Memo: pressure needed to reach a target mean nearest-neighbour distance for Ta2O5 (Pmm2)

Target: a mean nearest-neighbour distance of 1.9070 Å for Ta2O5 (Pmm2), within 0.0020 Å. The setting varied is pressure, and the mean nearest-neighbour distance is calculated with LDA using VASP 6.6.1. Only the following settings can be checked: 0, 5, 10 and 20 GPa.

Run 1 was made at 0 GPa and gave 1.9247 Å. Current result: too high. It is known that pressure usually brings the atoms closer together. That points to 5 GPa, which gives 1.9155 Å. The next setting comes from a straight line through the last two runs, which hits the target at roughly 9.6 GPa. Nearest available is 10 GPa, with 1.9072 Å. That is within tolerance of the target, so the search stops here.